# Searching crystals that contain tellurium for a wanted density

We have 14 crystals that contain tellurium. We want one with a density of 6.133 g/cm³, give or take 0.200 g/cm³. Each candidate is calculated separately with rSCAN in VASP 6.6.1.

The mean atomic mass is available for all candidates. Here are the values:

```
candidate    structure  mean atomic mass (u)
HgTe            P6_3mc                164.09
Ca3TeC           Pm-3m                 51.97
PdTe       zinc blende                117.01
Mg4Te2SeS           Pm                 57.93
CdTe2             Pa-3                122.54
Sn4PbTe5        I4/mmm                132.00
HgPbTe2           R-3m                165.75
MgTe       zinc blende                 75.95
ZnTe            P6_422                 96.49
HfTe2             Pa-3                144.56
Pb3Te2S         I4/mmm                151.48
SrSn3Te4         Pm-3m                119.27
LiAlTe2          I-42d                 72.28
HgTe            P3_221                164.09
```

Among crystals that contain tellurium, earlier results link the two properties. A higher mean atomic mass mostly comes with a higher density. That guides the next choice.

First up is HfTe2, which gives 8.063 g/cm³.

The value is above the target. Next comes a crystal with a lower mean atomic mass: ZnTe, at 96.49 u. Its result is 6.175 g/cm³.

This is close enough to 6.133 g/cm³. So this crystal is the one we wanted.